At which strain along [0001] under uniaxial stress does the minimum direct gap of Ba2TaBiO6 (R-3) reach 2.62 eV, within 0.01 eV? This section answers the question with optB88-vdW calculations in SIESTA. Keep in mind that the settings are fixed in advance. Only -1, 0, +1 and +2 % can be used.

The search begins with a run at 0 %, which gives 2.66 eV.

The result lies too high. One point alone does not show the trend, so we add a run at +1 %, which yields 2.70 eV.

The last two runs define a straight line, which crosses the target at about −1.0 %. At −1 %, the nearest available setting, the result is 2.62 eV.

That is close enough to 2.62 eV, and no further runs are needed.